We sought the crystal among 15 crystals of three elements whose formation energy is -2.383 eV/atom, within 0.100 eV/atom. The formation energy was calculated for one candidate at a time with PBEsol in VASP. The following table lists the mean atomic mass, which is known for every candidate.

| candidate | mean atomic mass (u) |
|---|---|
| ZrTi2N3 (Cmmm) | 38.16 |
| CdAu10Sn (C2) | 183.40 |
| Sc3BiO6 (R-3) | 43.98 |
| Ga5As4P (R3m) | 67.93 |
| In12FeOs3 (Amm2) | 125.27 |
| TiCrO4 (Cmmm) | 27.31 |
| Lu2H2C (I-4m2) | 72.79 |
| In3Au2Pd (P3m1) | 140.80 |
| Al2NiCu (Imm2) | 44.05 |
| FeCo2Cu (P4/mmm) | 59.31 |
| TaNbSb2 (P1) | 129.34 |
| Mg2ZnO3 (C2/m) | 27.00 |
| Li7AgO4 (Cm) | 18.37 |
| Pt2SiSn (Pmn2_1) | 134.24 |
| ScBiO3 (cubic perovskite) | 60.39 |

Earlier results for crystals of three elements show that those with a higher mean atomic mass mostly have a higher formation energy. This trend guides the choice of candidates. The first calculation, for TaNbSb2, gave -0.111 eV/atom. With the result above the target, we turned to Mg2ZnO3, whose mean atomic mass of 27.00 u is lower. It yielded -2.350 eV/atom. It is therefore the crystal that was looked for. The search required two runs.